# Screening crystals of space group Amm2 for a target density

Which of 13 crystals of space group Amm2 has a density of 7.7 g/cm³, within 0.4 g/cm³? The density is calculated for one candidate at a time, with LDA in VASP. The table below gives the mean atomic mass of each candidate, which is already known.

```
candidate	mean atomic mass (u)
La2I3Br3	112.28
Li2TaNbO6	38.37
BaHfPt2	176.50
Zr2Ru3MoSi3	73.98
In4AsP3	78.39
Ti3VSi8	34.94
SnPbO3	74.78
VAlPb2O6	58.83
Pd2Pt4Ge3	134.56
Al2Ga2P3N	37.54
Ba2TiSnO6	53.72
CuPt	129.31
BaTaNb2O6	60.01
```

For crystals of space group Amm2, earlier results link the mean atomic mass and the density. A higher mean atomic mass mostly means a higher density. The choice of candidates follows this rule.

The search begins with Ba2TiSnO6. Its density is 6.8 g/cm³. Too low. A crystal with a higher mean atomic mass is next. BaTaNb2O6 has 60.01 u and gives 7.9 g/cm³. This crystal is the one we looked for. The search ends here.